**Reaching a target lattice parameter a in AlSb (zinc blende) by varying the pressure**

Which pressure gives AlSb (zinc blende) a lattice parameter a of 6.047 Å, within 0.010 Å? We find out by calculation with r2SCAN in GPAW. Runs are available only at 0, 2, 4 and 8 GPa.

The starting point is 0 GPa. There the value is 6.171 Å. So far the value is too high. We know that pressure usually shortens the lattice parameters. The search therefore moves to 2 GPa. The result is 6.103 Å. A straight line through the last two runs reaches the target at about 3.6 GPa. The nearest available setting is 4 GPa. It gives 6.044 Å. The result is close enough to 6.047 Å. The search is complete after three runs.

Below, each run appears once, in the order in which it was made.

| pressure (GPa) | a (Å) |
|---|---|
| 0 | 6.171 |
| 2 | 6.103 |
| 4 | 6.044 |